At which biaxial strain in the (001) plane does the density of ZrTi2Mo2N5 (C2/m) reach 7.362 g/cm³, within 0.010 g/cm³? This is answered with PET-OMat-S calculations in UPET. The available settings are limited to -3, -2, -1 and 0 %.

First run, at -3 %: 7.463 g/cm³.

The value is too high. Since stretching a crystal usually lowers its density, the next setting is -2 %, which gives 7.366 g/cm³. The target was 7.362 g/cm³. This result is within tolerance, and the search stops here.